This search covers 10 films that contain selenium and targets an electron affinity of 3.540 eV within 0.050 eV. The electron affinity is calculated for each candidate in turn, with r2SCAN+rVV10 in the unnamed plane-wave code. For each candidate, the band gap is already known from earlier calculations:

```
candidate,crystal structure,film,band gap (eV)
FeAsSe(010),P2_1/c,5.8 Å,0.295
PbSe(110),rock salt,13.2 Å,1.161
Pb3SeS2(010),Immm,12.0 Å,1.523
RuTeSe(010),Pmn2_1,18.5 Å,0.162
BeCdTeSe(11-20),P3m1,12.5 Å,2.049
LiInSe2(010),Pna2_1,17.1 Å,2.236
Pb5Te3Se2(11-20),R-3m,4.5 Å,1.521
CdPbSeS(11-20),R3m,4.2 Å,1.964
Cu2GeSe2S(100),Cmc2_1,11.5 Å,0.721
Pb7SeS6(110),C2/m,8.3 Å,1.356
```

For films that contain selenium, earlier results suggest that the electron affinity is mostly smaller where the band gap is larger, and the search follows this trend. We start with CdPbSeS(11-20), which gives 3.341 eV. The result is below the target. Next is Pb3SeS2(010), with a smaller band gap of 1.523 eV, giving 3.101 eV. The result for Pb3SeS2(010) moved away from the target, against the rule of thumb, so the band gap is not all that counts. We continue the search. Since the value falls short, we try PbSe(110), whose band gap is smaller at 1.161 eV. It gives 3.609 eV. A linear estimate from the last two points suggests a band gap near 1.210 eV. Of those left, Pb7SeS6(110), at 1.356 eV, comes closest and yields 3.513 eV. With this result the crystal meets the target of 3.540 eV, and we stop after four runs.